We search 9 crystals of space group R3 for an effective hole mass of 0.356 mₑ, within 0.070 mₑ, using PBE+D3(BJ) calculations in CP2K 2026.2, one candidate after another. Structures were not relaxed with the method used here but earlier, with PBEsol.

Earlier calculations give the band gap of each candidate, listed in the table below.

| candidate | band gap (eV) |
|---|---|
| Al3GaO6 | 4.8 |
| Zn2SiSnO6 | 2.3 |
| Ga2InN3 | 0.9 |
| Ga2InP3 | 1.0 |
| Al3InO6 | 3.7 |
| Si5SnC6 | 2.6 |
| MgZn4CdO6 | 0.9 |
| ZnCd5S6 | 1.3 |
| Ba3Al3SiGe2H3 | 0.7 |

Earlier results for crystals of space group R3 show that those with a larger band gap mostly have a larger effective hole mass, and this guides the choice. As a first candidate, Ga2InP3 gives 0.224 mₑ. The result is too low, so the search moves to a larger band gap. For ZnCd5S6, with 1.3 eV, the value is 0.357 mₑ. Since the result lies within the tolerance, the search is over and this crystal is the one sought.